**Control of transverse strain in InP (zinc blende) by strain along [110] under uniaxial stress**

The task is to find the strain along [110] under uniaxial stress at which InP (zinc blende) has a transverse strain of -0.6 %, to within 0.1 %. Calculations with PBEsol, run in Quantum ESPRESSO, are used for this. The setting can take only the values -2.4, -1.2, +1.2 and +2.4 %, and each run uses one of these.

At +1.2 %, the starting point, the result is -0.3 %. Result so far: too high. Physical basis for the next step: a crystal that is stretched in one direction usually shrinks across it. Next setting: +2.4 %, giving -0.7 %. The target is reached at +2.4 %, with -0.7 %, after two runs in total. Interpolation between the calculated points puts exactly -0.6 % near +2.10 %.